Here I determine the biaxial strain in the (001) plane at which Na3CuO2 (Ibam) reaches a minimum direct gap of 1.587 eV, within 0.010 eV, by calculation with PBEsol in GPAW. The settings available to me are -2.4, -1.6, -0.8 and 0 %, and nothing in between.

Starting at -1.6 %, I get 1.503 eV. Since the result is too low and a single run shows no direction, I add a run at -2.4 %. It yields 1.593 eV. That is close enough to the target of 1.587 eV, and I stop.